Among 12 crystals that contain magnesium, we look for an effective hole mass of 1.6 mₑ, allowing a tolerance of 0.1 mₑ. The effective hole mass is computed with LAK in VASP, one candidate at a time. Earlier calculations provide the minimum direct gap for every candidate. These values are collected below.

| candidate | structure | minimum direct gap (eV) |
|---|---|---|
| Mg3CdSeS3 | Amm2 | 2.784 |
| MgO | P4_2/mnm | 4.267 |
| MgTi2O5 | Cmcm | 3.364 |
| MgTe | wurtzite | 3.224 |
| CsMgBr3 | P6_3/mmc | 5.086 |
| MgS | rock salt | 5.208 |
| Mg2P2O7 | C2/m | 6.660 |
| MgZn3Se4 | Pmm2 | 2.437 |
| MgZn3Te4 | Pmm2 | 1.987 |
| Mg5SeS4 | I-4m2 | 4.096 |
| MgZnTe2 | R3m | 1.937 |
| Mg2TiGeO6 | R3 | 3.820 |

In crystals that contain magnesium, as earlier results show, those with a larger minimum direct gap mostly also have a larger effective hole mass. The search is directed accordingly. A first calculation for MgO yields 2.0 mₑ. The result lies above the target. Moving to a smaller minimum direct gap, we calculate MgTi2O5 (minimum direct gap 3.364 eV) and find 1.1 mₑ. The last two results define a straight line that reaches the target at a minimum direct gap of about 3.866 eV. The nearest candidate still available is Mg2TiGeO6, with 3.820 eV, and its result is 1.6 mₑ. The search thus ends with this crystal, which meets the target within the tolerance.